**Finding the biaxial strain in the (001) plane for a target in-plane stress in NbFeO4 (P2/c)**

The question is at which biaxial strain in the (001) plane the in-plane stress of NbFeO4 (P2/c) reaches 6.006 GPa, within 0.600 GPa. Calculations with r2SCAN in VASP answer it. The available settings are limited to -2, -1, +1 and +2 %.

At -2 %, the first run gives -7.022 GPa. The last value was too low. It is known that more stretching needs more tensile stress. We therefore try -1 %. With this setting the result is -3.358 GPa. A linear estimate from the last two runs puts the target near +1.6 %. The closest setting that can be used is +2 %. The run there gives 5.913 GPa. This is within the tolerance of the target. The search stops here.